Selecting a crystal from crystals of space group Im-3m that contain osmium by its longitudinal speed of sound

Goal: one of 8 crystals of space group Im-3m that contain osmium with a longitudinal speed of sound of 5.805 km/s, within 0.040 km/s. Candidates are calculated singly with PBEsol in VASP 6.6.1. I list below the known mean nearest-neighbour distance of the candidates, as obtained in earlier calculations.

| candidate | mean nearest-neighbour distance (Å) |
|---|---|
| Al4CoOs3 | 2.57 |
| RuOs3Si4 | 2.54 |
| Al4Ru3Os | 2.58 |
| Al4RuOs3 | 2.59 |
| Al4Co3Os | 2.49 |
| Al4Ni3Os | 2.52 |
| Ru3OsSi4 | 2.53 |
| Al4NiOs3 | 2.57 |

The choice follows what earlier results show for crystals of space group Im-3m that contain osmium, namely that the longitudinal speed of sound tends to fall as the mean nearest-neighbour distance rises. The search begins with Al4Co3Os. Its longitudinal speed of sound is 6.829 km/s. Too high, so I move to a larger mean nearest-neighbour distance and pick Al4CoOs3 (2.57 Å). The result is 5.787 km/s. This is the crystal I was looking for, so the search ends here.